The question is which of 9 films that contain selenium has an electron affinity of 3.99 eV, within 0.04 eV. The electron affinity is calculated with PBE in CP2K 2026.2, one candidate at a time. The underlying structures are those obtained from an earlier relaxation with r2SCAN. For each candidate, the band gap had already been calculated. These values are as follows.

```
candidate          crystal structure    film  band gap (eV)
Rb2Se(110)              antifluorite  17.2 Å           1.55
HgSe(11-20)                 wurtzite   4.4 Å           1.53
InAgSe2(110)                   I-42d  10.7 Å           1.03
Hg3Te2Se(100)                  I-4m2   4.5 Å           1.05
CdPbSeS(11-20)                  P3m1   4.1 Å           0.79
MgSe(110)                zinc blende   4.2 Å           3.12
ZnPbSeS(10-10)                P6_3mc   6.8 Å           1.97
MgZnSe2(11-20)                  P3m1  10.4 Å           2.29
Ge2SnTe2Se(11-20)               P3m1   6.3 Å           0.71
```

Earlier results for films that contain selenium show that those with a larger band gap mostly have a smaller electron affinity, and this trend guided the choice.

For CdPbSeS(11-20), the first crystal calculated, the electron affinity is 4.46 eV. Since the value exceeds the target, the next candidate is Hg3Te2Se(100), whose band gap is larger at 1.05 eV. Its result is 3.96 eV. Its result meets the target of 3.99 eV within the tolerance, which identifies it as the crystal sought.